Mean nearest-neighbour distance of YAgSn (P6_3mc) as a function of biaxial strain in the (0001) plane

Goal: find the biaxial strain in the (0001) plane at which the mean nearest-neighbour distance of YAgSn (P6_3mc) reaches 2.94 Å, within 0.01 Å. Calculations with SevenNet-0 in SevenNet 0.13.0. We can compute at 0, +1.2, +2.4 and +3.6 %, and at no setting in between.

Run 1: +2.4 %, result 2.96 Å. As stretching a crystal usually moves its atoms apart, a value that is too high calls for a step toward +1.2 %. That run gives 2.94 Å. At +1.2 % the result, 2.94 Å, meets the target of 2.94 Å.